## Finding the strain along [001] under uniaxial stress that gives Ga2CuPS2 (I-4m2) the wanted volume per atom

Calculations with PBEsol in Quantum ESPRESSO were used to determine the strain along [001] under uniaxial stress for which Ga2CuPS2 (I-4m2) reaches a volume per atom of 19.03 Å³, within 0.01 Å³. Calculations are available only at 0, +1.5, +3 and +4.5 %, so the answer is limited to these settings.

A first calculation at 0 % yields 18.87 Å³. So far the result is too low. Because stretching a crystal usually gives it more volume, the search continued with +3 % and obtained 19.03 Å³. The target, 19.03 Å³, is thus reached within the tolerance after two runs, and the search ends.